In3Ni2Pd (Cmmm): adjusting pressure to reach a chosen lattice parameter b

Using PET-OMAD-S in UPET 0.3.1, we look for the pressure at which the lattice parameter b of In3Ni2Pd (Cmmm) comes to 9.17 Å, with a tolerance of 0.01 Å. Only the settings 0, 3, 6 and 12 GPa are open to us for calculations.

We begin with a run at 3 GPa, which gives 9.09 Å.

The current value is too low, and pressure usually shortens the lattice parameters. The next setting is therefore 0 GPa. It returns 9.17 Å. The result falls within the tolerance, so no further run is needed.